Matching a wanted ionisation energy among films that contain nitrogen

Our task is to find, among 12 films that contain nitrogen, a crystal whose ionisation energy is 5.4 eV, within 0.1 eV. Each candidate is calculated in turn with PBEsol, using VASP 6.6.1. The crystal structures used here had been relaxed beforehand with PBE. The band gap of each candidate is known from earlier calculations and is listed below.

| candidate | crystal structure | film | band gap (eV) |
|---|---|---|---|
| YAl6In2N9(11-20) | – | 10 Å, Y at the surface | 1.4 |
| Al3AsN2(100) | Imm2 | 6.6 Å | 1.8 |
| Sc3AlN4(010) | C2/m | 7.8 Å | 0.6 |
| YScInN3(11-20) | P3m1 | 10.1 Å | 1.0 |
| B2PN(11-20) | P3m1 | 8.7 Å | 0.8 |
| YAl3N4(100) | C2/m | 14.8 Å | 1.1 |
| Al2PN(11-20) | P3m1 | 5.2 Å | 1.4 |
| Ge2SnN4(010) | P2_1/m | 8.1 Å | 0.2 |
| Al4N3F3(100) | C2 | 16.4 Å | 1.6 |
| BN(11-20) | wurtzite | 10.2 Å | 4.0 |
| AlN(10-10) | wurtzite | 5.4 Å | 2.5 |
| La4Se3N2(100) | Pnnm | 14.4 Å | 0.6 |

Earlier results for films that contain nitrogen show that those with a larger band gap mostly have a higher ionisation energy. We use this to guide the choice.

Starting with B2PN(11-20), we obtain 4.7 eV. We fall short of the target, so the next candidate is YAl6In2N9(11-20), with a larger band gap of 1.4 eV. Its result is 4.1 eV. For YAl6In2N9(11-20), the result went the wrong way despite the rule of thumb. Clearly the band gap does not decide everything, and the search goes on. We fall short of the target, so the next candidate is AlN(10-10), with a larger band gap of 2.5 eV. Its result is 5.7 eV. This is too high, so we turn to a crystal with a smaller band gap: Al3AsN2(100), whose band gap is 1.8 eV. It gives 5.4 eV. This crystal meets the requirement, which completes the search.